Selecting one of the crystals of space group I4mm by band gap

Among 10 crystals of space group I4mm, I searched for one with a band gap within 0.1 eV of 1.2 eV, calculating the candidates one at a time with PBEsol+U in SIESTA 5.4.2. I start from the mean nearest-neighbour distances obtained in earlier calculations, which the table below gives for each candidate.

```
candidate,mean nearest-neighbour distance (Å)
KNaMnF4,2.16
KMnTlF4,2.25
CsKMnF4,2.31
TaSbO5,1.90
ZrWO5,1.87
TiWO5,1.85
TaVO5,1.80
RbKMnF4,2.27
WSnO5,1.86
TaNbO5,1.91
```

Among crystals of space group I4mm, earlier results show that those with a larger mean nearest-neighbour distance mostly have a larger band gap. I used this to guide the choice.

The first candidate is KMnTlF4, and its band gap comes out as 2.2 eV.

Since the result is too high, the next candidate has a smaller mean nearest-neighbour distance. I chose TaNbO5 (1.91 Å), which gives 1.1 eV.

This is the crystal sought, with a value that matches 1.2 eV within the tolerance.